The task is to find the strain along [001] under uniaxial stress that brings the minimum direct gap of Y2ScInN4 (C2/m) to 1.30 eV, within 0.01 eV, with PBEsol calculations in the unnamed plane-wave code. No settings other than -2.4, -1.2, 0, +1.2 and +2.4 % were accessible to the calculations.

A first calculation at 0 % gives 1.38 eV.

The value is too high, but one run cannot show the direction. A second run at +1.2 % gives 1.42 eV.

By a linear estimate from the last two runs, the target lies at about -2.4 %. The nearest setting, -2.4 %, yields 1.30 eV.

This falls within the tolerance, which concludes the search.

The table below summarizes every run, arranged in the sequence in which it was performed.

| strain (%) | minimum direct gap (eV) |
|---|---|
| 0 | 1.38 |
| 1.2 | 1.42 |
| -2.4 | 1.30 |